**A search over crystals of space group Im-3m for a set net spin moment per atom**

Exercise: which of 10 crystals of space group Im-3m has a net spin moment per atom of 0.491 μB, within 0.050 μB? The net spin moment per atom is calculated with PBE in Quantum ESPRESSO, one candidate at a time. The table lists the volume per atom for each candidate. These values come from earlier calculations.

```
candidate  volume per atom (Å³)
Mn3Zn4Cu                  13.56
FeAu7                     17.44
MnAl4                     17.77
Fe7Ni                     11.66
MnAl3Ni4                  12.14
MnIn4                     24.17
Fe5Mo3                    13.08
Au7Mo                     18.07
Fe5W3                     13.13
MnGa4                     17.58
```

What do earlier results tell us? For crystals of space group Im-3m, the net spin moment per atom is mostly smaller when the volume per atom is larger. We pick candidates with this in mind. For MnIn4, the first candidate, we get 0.000 μB. The result lies below the target. So we turn to Au7Mo, which has a smaller volume per atom of 18.07 Å³. Its value is 0.470 μB. This matches the target of 0.491 μB, so this crystal is the answer.